The aim is to find the biaxial strain in the (001) plane at which AlGa5N6 (Cm) has a strain normal to the plane of -0.86 %, within 0.10 %. The strain normal to the plane is calculated with PET-OMAD-S in UPET. Calculations are available only at -1.6, -0.8, +0.8 and +1.6 %.

At -0.8 %, the first run yields 0.62 %.
Given that a crystal that is stretched in a plane usually gets thinner across it and that the present value is too high, the next run uses +0.8 %. Its result is -0.62 %.
The change was in the right direction, though too small, so +1.6 % is tried next, with -1.24 %.
Since -0.86 % falls between the results for the neighbouring settings +0.8 % and +1.6 %, and neither result is within the tolerance, no setting is accepted. The closest is +0.8 %, with -0.62 %. A straight line through both results meets the target at about +1.11 %.